The aim is to find the thickness of a film with (11-20) faces at which AlInAs2 (P3m1) has an ionisation energy of 5.24 eV within 0.02 eV, using LDA calculations in CP2K. Runs are available only at 4.1, 6.2, 8.3 and 10.4 Å.

Run 1 at 4.1 Å: 5.61 eV.
The first result, obtained at the outermost setting, exceeds the target. All remaining settings therefore lie in one direction, and the next run, with 6.2 Å, gives 5.39 eV.
The step helped but did not suffice. At 8.3 Å, further along, the result is 5.37 eV.
Moving on in the same direction to 10.4 Å gives 5.24 eV.
This meets the target of 5.24 eV within the allowed deviation. No further runs are needed.